At which share of O replaced by S does the volume per atom of SrO (rock salt) reach 22.102 Å³, within 0.500 Å³? We answer this with PBEsol calculations in Quantum ESPRESSO 7.5. Runs can be performed at 0, 25, 50, 75 and 100 %, but not at any intermediate setting.

Starting at 100 %, we obtain 26.573 Å³. A value that is too high at an end setting leaves only one direction open. Moving that way, we try 50 % next and find 22.301 Å³. This lies within the tolerance, which completes the search.